The aim is to find the biaxial strain in the (100) plane at which CF4 (C2/c) has a density of 2.264 g/cm³, within 0.004 g/cm³. Method: HSE06+D3 in VASP. Calculations can be done at -3, -2, -1 and 0 % and at no other setting.

At 0 % the result is 2.177 g/cm³. −1 % comes next, because stretching a crystal usually lowers its density and the value so far is too low. It gives 2.214 g/cm³. A linear estimate from the last two runs puts the target near −2.4 %. The closest setting, −2 %, gives 2.236 g/cm³. By a straight line through the last two points, the target lies at about −3.3 %. −3 % is the nearest setting and gives 2.262 g/cm³. This meets the target of 2.264 g/cm³: −3 % gives 2.262 g/cm³.